# Screening of crystals of space group R-3c that contain oxygen for a given volume per atom

Among 10 crystals of space group R-3c that contain oxygen, one with a volume per atom of 11.63 Å³ (tolerance 0.10 Å³) is sought. Candidates are calculated one by one using MACE-MPA-0 in MACE. The mean atomic mass is already known for all candidates and is listed as follows.

```
candidate  mean atomic mass (u)
NbCuO3                    40.89
TlBO3                     52.64
LaVO3                     47.57
ZnSiO3                    28.29
SrZrO3                    45.37
GdAlO3                    46.45
ZnCO3                     25.08
Zn3AgSbO6                 47.43
CoCO3                     23.79
CdGeO3                    46.61
```

For crystals of space group R-3c that contain oxygen, earlier results link a higher mean atomic mass to a mostly larger volume per atom. The next candidate is chosen on that basis.

First candidate: CoCO3. Calculated volume per atom: 9.81 Å³. The result is too low. NbCuO3, with a higher mean atomic mass (40.89 u), follows and gives 11.58 Å³. That matches the target of 11.63 Å³, so this crystal is the one sought. The search is complete after two runs.